# Screening films with (001) faces that contain sulfur for a target net spin moment per atom

Target: a net spin moment per atom of 0.45 μB, within 0.07 μB, among 8 films with (001) faces that contain sulfur. Each candidate is calculated with PBEsol in GPAW 26.7.0, one after the other. For each candidate, the density of states near the Fermi level is already known from earlier calculations:

```
candidate      crystal structure                     film  DOS within 0.2 eV of the Fermi level (states/eV per atom)
Mn3Ni2S5(001)                  –  12 Å, Ni at the surface                                                      0.605
MnS2(001)                   Pa-3                   10.9 Å                                                      0.783
CoS2(001)                   Pa-3                   10.8 Å                                                      0.499
GaMo4S8(001)               F-43m                    4.8 Å                                                      0.374
V4GaS8(001)                F-43m                   14.4 Å                                                      0.530
MnS(001)                       –  12 Å, Mn at the surface                                                      0.609
Mn3Cd2S5(001)                  –  12 Å, Cd at the surface                                                      0.432
Mn3Fe2S5(001)                  –  12 Å, Fe at the surface                                                      0.921
```

Among films with (001) faces that contain sulfur, a higher density of states near the Fermi level mostly goes with a larger net spin moment per atom, according to earlier results. This guides the choice of candidates. The search starts with Mn3Ni2S5(001), which gives 1.11 μB. The result lies above the target. Next is CoS2(001), whose density of states near the Fermi level of 0.499 states/eV per atom is lower, and the calculation gives 0.00 μB. The linear estimate from the last two results is a density of states near the Fermi level of about 0.542 states/eV per atom. The closest remaining candidate is V4GaS8(001), with 0.530 states/eV per atom. It gives 0.27 μB. The search ends without a match. Based on the results so far and the rule that guided the search, the wanted crystal should have a density of states near the Fermi level between 0.530 states/eV per atom and 0.605 states/eV per atom, but none of the untried candidates falls in this range. The closest result came from V4GaS8(001), with 0.27 μB.